Which share of Ba replaced by Sr gives BaPtSb (P-6m2) a mean nearest-neighbour distance of 2.9064 Å, within 0.0030 Å, is determined here by calculations with r2SCAN in the unnamed code. Runs could be performed at 0, 33.3, 66.7 and 100 % and at no other settings.

The first run, at 33.3 %, gives 2.9295 Å.

With the result too high and no direction yet known, a second run is made at 100 %, giving 2.8978 Å.

By a linear estimate from the last two runs, the target lies at about 82 %. At 66.7 %, the nearest setting available, the value is 2.9131 Å.

No setting met the target. The neighbouring settings 66.7 % and 100 % bracket the target of 2.9064 Å, but neither result falls within the tolerance. The closer of the two is 66.7 %, with 2.9131 Å, and a straight line between the two results reaches the target at about 81 %.